The question was at which strain along [001] under uniaxial stress the density of Mg5ZnO6 (P2/m) would reach 4.112 g/cm³, within 0.004 g/cm³, and we answered it with SevenNet-l3i5 calculations in SevenNet. Only the settings -3.6, -2.4, -1.2 and 0 % are admissible for the calculations.

To begin with we ran at 0 %, and the result was 4.024 g/cm³.

Since stretching a crystal usually lowers its density, and our value was too low, we went to -2.4 % next. It came out at 4.081 g/cm³.

From the last two runs, a linear estimate gave about -3.7 %. We could not run exactly there, so we took -3.6 % and got 4.109 g/cm³.

So we had hit the target within the tolerance and stopped.